Search among crystals of space group I4mm for a specified elastic constant C33

This search concerns 11 crystals of space group I4mm, of which one with an elastic constant C33 within 10.0 GPa of 144.2 GPa is to be found. Each candidate is evaluated separately in MACE with MACE-MPA-0. Values of mean nearest-neighbour distance from earlier calculations are given for all candidates in the following table.

```
candidate    mean nearest-neighbour distance (Å)
Hf2TiC2N                                   2.207
Zn2FeRu3Si2                                2.515
In2Ni3Au                                   2.559
Ba4BiPO                                    2.890
Li6PbO5                                    1.987
BaSr3Sb2O                                  2.928
La3BiCl4O4                                 2.617
La3YCl4O4                                  2.588
Sr3NbGaO7                                  2.111
Ba2Ca2BiSbS                                3.040
CoPt3Si4                                   2.397
```

Earlier results for crystals of space group I4mm show that those with a larger mean nearest-neighbour distance mostly have a lower elastic constant C33. This is used to guide the choice of candidates. The search begins with Ba4BiPO, giving 64.0 GPa. To bring the value up, the next pick had a smaller mean nearest-neighbour distance. It was La3BiCl4O4, whose mean nearest-neighbour distance was 2.617 Å, and the result was 53.8 GPa. Against the expected trend, La3BiCl4O4 moved the value further from the target. Factors other than the mean nearest-neighbour distance therefore play a part, and the search goes on. As the last result is too low, CoPt3Si4, with a smaller mean nearest-neighbour distance (2.397 Å), was calculated next and gave 415.2 GPa. A straight line through the last two results put the target at a mean nearest-neighbour distance of about 2.562 Å. Of the remaining candidates, In2Ni3Au came nearest (2.559 Å) and gave 150.4 GPa. With this result inside the tolerance, the search among the crystals was concluded after four runs.